Which of 10 single layers has an ionisation energy of 6.14 eV, within 0.07 eV? To answer this, we calculated the ionisation energy of the candidates one at a time, with LDA in GPAW 26.7.0 with local orbitals. We took the crystal structures as relaxed earlier with rev-vdW-DF2.

For each of the candidates, the band gap is available from previous calculations, as shown below.

| candidate | band gap (eV) |
|---|---|
| BSb | 0.38 |
| Ge2TeSe | 0.62 |
| B3P2N | 0.82 |
| GeI2 | 2.12 |
| WMoS4 | 1.78 |
| MnZnBr4 | 1.41 |
| MoTe2 | 1.06 |
| Sc2Ge2S5 | 1.02 |
| CoIrCl6 | 0.97 |
| WMoTe2Se2 | 1.26 |

Earlier results for single layers show that those with a larger band gap mostly also have a higher ionisation energy, and this was used to guide the choice of candidates.

For Sc2Ge2S5, the first candidate, the ionisation energy turned out to be 6.35 eV. The result was too high. We therefore chose a candidate with a smaller band gap, B3P2N with 0.82 eV, and obtained 4.52 eV. A straight line through the last two results puts the target at a band gap of about 1.00 eV. Of the remaining candidates, CoIrCl6 comes nearest with 0.97 eV, and it gave 6.15 eV. The search therefore stopped with this crystal as the one being looked for.